We look for the biaxial strain in the (11-20) plane at which CrN (WC type) has a density of 6.750 g/cm³ (to within 0.020 g/cm³), using PBE in VASP 6.6.1. Runs can be performed at -2.4, -1.2, 0, +1.2 and +2.4 %, but not at any intermediate setting.

Our first run is at +2.4 % and gives 6.548 g/cm³. Because stretching a crystal usually lowers its density, a value that is too low points toward +1.2 %. That run gives 6.672 g/cm³. A linear estimate from the last two results points to about +0.4 %, so we run at 0 % and obtain 6.796 g/cm³. No available setting meets the tolerance. The neighbours 0 % and +1.2 % bracket the target of 6.750 g/cm³, and 0 % comes closest at 6.796 g/cm³. Linear interpolation puts the target near +0.4 %.

Here is the full list of runs, in the same order as they were made.

```
strain (%)	density (g/cm³)
2.4	6.548
1.2	6.672
0	6.796
```